Task: find the biaxial strain in the (001) plane at which Zr3HfO8 (P-4m2) has a minimum direct gap of 4.212 eV, give or take 0.009 eV. Each run uses PBEsol in VASP. Bear in mind that the runs are limited to -2.4, -1.6, -0.8 and 0 %.

Run one, at 0 %, returns 4.092 eV.
Starting at an extreme setting gave a value that was too low. Only one direction is now open. The next run uses −0.8 % and returns 4.149 eV.
A straight line through the last two runs reaches the target at about −1.68 %. The nearest setting available is −1.6 %. It gives 4.206 eV.
That lies within the tolerance. The search is complete after three runs.

All of these runs are collected in the following table. They appear in the order they were carried out.

```
strain (%)  minimum direct gap (eV)
0                             4.092
−0.8                          4.149
−1.6                          4.206
```